Which crystal to pick among crystals that contain cobalt for a target minimum optical phonon frequency

This entry follows a search among 12 crystals that contain cobalt for a minimum optical phonon frequency of 136.9 cm⁻¹, to within 4.0 cm⁻¹. Each candidate was calculated in turn with PET-OMat-S in UPET.

Previous calculations already provide the bulk modulus for all candidates. They are collected in the table.

| candidate | bulk modulus (GPa) |
|---|---|
| MgCo4S6 (R-3) | 115.8 |
| Ta2CoNiSi2 (R3m) | 195.1 |
| NbCoMo (Ima2) | 214.6 |
| ThAl4Co (Cmcm) | 99.6 |
| AlCoNi2 (R-3m) | 168.2 |
| TiNbCo6 (P4/mmm) | 199.2 |
| CoPdSiGe (Pmm2) | 155.8 |
| Co2Cu2N (P4/mmm) | 170.9 |
| TiTaAl8Co2 (Imm2) | 123.6 |
| CoNi2B3 (C2/m) | 269.0 |
| CrCoIrPb (F-43m) | 148.2 |
| MnCo6 (P-3m1) | 89.6 |

Earlier results for crystals that contain cobalt show that those with a higher bulk modulus mostly have a higher minimum optical phonon frequency. This guides the choice of the next candidate.

1. A first calculation for CrCoIrPb yields a minimum optical phonon frequency of 128.4 cm⁻¹.
2. The value falls short, which points to a crystal with a higher bulk modulus. Next is CoPdSiGe (155.8 GPa), giving 131.2 cm⁻¹.
3. That is too low, so a crystal with a higher bulk modulus comes next: Co2Cu2N, with a bulk modulus of 170.9 GPa. It gives 71.2 cm⁻¹.
4. The result for Co2Cu2N moved away from the target, against the rule of thumb, so the bulk modulus is not all that matters. The search continues. Since the value is too low, the next candidate should have a higher bulk modulus. That is CoNi2B3, at 269.0 GPa, and it yields 135.9 cm⁻¹.

That settles it. This crystal is the one looked for, after four runs in total.